# Determination of the strain along [111] under uniaxial stress required for a target band gap in SiGe5N8 (F-43m)

The aim was to identify the strain along [111] under uniaxial stress at which SiGe5N8 (F-43m) has a band gap of 1.58 eV, within 0.02 eV. To this end, PBEsol calculations were carried out with VASP. No runs are possible at settings other than 0, +1.5, +3 and +4.5 %.

The search was started at 0 %, where 1.91 eV was found. The first run sat at the edge of the available settings and exceeded the target. The search therefore moved inward to +1.5 %, where the result was 1.82 eV. A straight line through the last two runs reaches the target at about +5.5 %. The nearest available setting, +4.5 %, gave 1.57 eV. This result agrees with the target within the tolerance, so that no further runs were required.